Using SIESTA 5.4.2 with LDA, we search for the biaxial strain in the (0001) plane that brings the minimum optical phonon frequency of MoN (WC type) to 486 cm⁻¹ within 2 cm⁻¹. Runs can be carried out only at 0, +0.8, +1.6 and +2.4 %, with no intermediate settings.

At 0 %, the initial calculation yields 529 cm⁻¹.

The first run used a setting at one end of the available range and gave a value above the target, so only settings on one side remain. The next run, at +0.8 %, gives 516 cm⁻¹.

Linear estimation from the two latest runs gives about +2.65 %. The nearest available setting is +2.4 %, which returns 487 cm⁻¹.

No further adjustment is required, as this result meets the tolerance.

Below, the runs appear in the order in which they were made.

| strain (%) | min. optical phonon at Γ (cm⁻¹) |
|---|---|
| 0 | 529 |
| 0.8 | 516 |
| 2.4 | 487 |